This brief records a search among 10 chlorine-doped crystals for a substitution energy of 0.426 eV (tolerance 0.100 eV). Each candidate is calculated in turn with the unnamed code at the PBEsol level.

For each candidate, the distance to the site's neighbours has already been calculated. These values are as follows.

```
candidate   crystal structure                                                                 defect  mean distance to neighbours (Å)
ZrTa4C5                  R-3m                                             Cl-doped, cell of 40 atoms                           2.4868
Se                     P3_121  Cl-doped, −2.25% biaxial strain in the (0001) plane, cell of 27 atoms                           2.5909
ScIn2Cu3O6               C2/m                                             Cl-doped, cell of 36 atoms                           2.1810
RuO2                     Pa-3                                             Cl-doped, cell of 24 atoms                           2.1507
CdHg2Se2S              Cmc2_1                                             Cl-doped, cell of 36 atoms                           2.8503
Mg2GaCuSe4              I-42m                                             Cl-doped, cell of 40 atoms                           2.6525
Sr2ZrHfO6                I4/m                                             Cl-doped, cell of 40 atoms                           2.4325
GeSnSeS3                   P1                                             Cl-doped, cell of 36 atoms                           2.6014
ZnHgS2                   P3m1                                             Cl-doped, cell of 36 atoms                           2.7503
CoSbS                   P2_13                                             Cl-doped, cell of 48 atoms                           2.4393
```

Previous calculations on chlorine-doped crystals show that a lower substitution energy is mostly found together with a larger distance to the site's neighbours. The next candidate is chosen with this in mind. The search starts with Cl-doped ScIn2Cu3O6, and the result is 2.896 eV. Since the value exceeds the target, the next candidate has a larger distance to the site's neighbours. This is Cl-doped ZrTa4C5 (2.4868 Å), which yields 2.080 eV. The result is too high, so a crystal with a larger distance to the site's neighbours is taken next: Cl-doped ZnHgS2, with a distance to the site's neighbours of 2.7503 Å. It gives 0.024 eV. Drawing a straight line through the last two points gives a distance to the site's neighbours of approximately 2.6988 Å. Among the candidates not yet calculated, Cl-doped Mg2GaCuSe4 (2.6525 Å) is nearest, and it gives 0.380 eV. This is the crystal that was sought, and the search ends here.